Biaxial strain in the (11-20) plane as a means to set the density of ZnGeO3 (R-3)

The aim here is to find the biaxial strain in the (11-20) plane that gives ZnGeO3 (R-3) a density of 5.86 g/cm³, within 0.02 g/cm³. All runs use PET-OMat-S, in UPET. The available runs are limited to -1.5, 0, +1.5 and +3 %.

Starting at 0 %, the value is 5.97 g/cm³. The next run uses +3 % and gives 5.73 g/cm³. This choice follows from the last result, which was too high, and from the fact that stretching a crystal usually lowers its density.

A linear estimate from the last two runs puts the target near +1.4 %. The closest available setting is +1.5 %, which gives 5.86 g/cm³. That is within the tolerance, so no further run is needed.